Problem: at which pressure does the longitudinal speed of sound of Li2Se (antifluorite) reach 5.359 km/s, within 0.050 km/s? We answer this with calculations using PBEsol in Quantum ESPRESSO 7.5. Only the settings 0, 1.5, 3 and 6 GPa are available for the calculations.

Step 1: run at 1.5 GPa. The value is 5.093 km/s. The value falls short of the target. We do not yet know the direction of change, so a second run is made at 0 GPa. The result is 4.935 km/s. We draw a straight line through the last two results. It meets the target near 4.0 GPa. We run at 3 GPa, the closest setting, and get 5.230 km/s. The direction is correct. The step was too small, so we try 6 GPa. This gives 5.458 km/s. We cannot hit 5.359 km/s with any available setting. The two neighbours 3 GPa and 6 GPa bracket it, but both fall outside the tolerance. The closer one is 6 GPa, which gives 5.458 km/s. By linear interpolation, the target corresponds to about 4.7 GPa.